### Identifying a crystal with a given maximum zone-centre phonon frequency without LO shift among crystals of space group P4/mmm

Which of the 14 crystals of space group P4/mmm has a maximum zone-centre phonon frequency without LO shift of 692.70 cm⁻¹, within 30.00 cm⁻¹? To answer this, candidates were calculated one after another with r2SCAN in the unnamed code. Below, the candidates are listed together with their previously known mean atomic mass.

| candidate | mean atomic mass (u) |
|---|---|
| Zr3HfN4 | 63.52 |
| Mg5ZnSe6 | 55.06 |
| YAlN2 | 35.98 |
| Rb2TaNbO6 | 54.08 |
| TiAlC2 | 24.72 |
| In2TeSe | 109.05 |
| Ta2PtW | 185.20 |
| Ta2RuW | 161.70 |
| TiTaRu2 | 107.74 |
| WMoO6 | 46.97 |
| CaCuSe2 | 65.39 |
| Sn2TeS | 99.27 |
| KLaTi2O6 | 36.97 |
| LaSc2S4Br | 54.62 |

In previous work on crystals of space group P4/mmm, crystals with a higher mean atomic mass were found for the most part to have a lower maximum zone-centre phonon frequency without LO shift. This observation informed the order in which candidates were examined.

The initial candidate was Rb2TaNbO6, whose maximum zone-centre phonon frequency without LO shift came out at 766.56 cm⁻¹. With the result above the target, the search moved to CaCuSe2, whose mean atomic mass is higher at 65.39 u, and obtained 236.39 cm⁻¹. Fitting a straight line to the last two results suggests a mean atomic mass of roughly 55.66 u. Mg5ZnSe6, at 55.06 u, is the closest of the candidates left and gave 280.80 cm⁻¹. The result lies below the target. The next candidate, LaSc2S4Br, has a lower mean atomic mass (54.62 u) and gave 308.18 cm⁻¹. On the basis of the results obtained so far and the rule that guided the search, the sought crystal should have a mean atomic mass between 54.08 u and 54.62 u. None of the untried candidates falls within this range. The closest value found was that of Rb2TaNbO6, at 766.56 cm⁻¹.